We want to know the biaxial strain in the (11-20) plane for which the volume per atom of SiC (P3m1) comes to 10.01 Å³ within 0.03 Å³. Calculations with PET-MAD-S 1.6, carried out in UPET, will tell us. Keep in mind that runs are available only at -2, -1, 0, +1 and +2 %, so the answer has to be one of these values.

Our first run is at 0 %, and it comes out at 10.36 Å³.

Since the value is too high and stretching a crystal usually gives it more volume, there is no need to test settings on the other side. The next run, at −1 %, produces 10.19 Å³.

The linear estimate based on the last two runs is about −2.1 %. Since −2 % is the nearest setting we have, we run there and find 10.02 Å³.

That is close enough to the target of 10.01 Å³, and the search stops after three runs.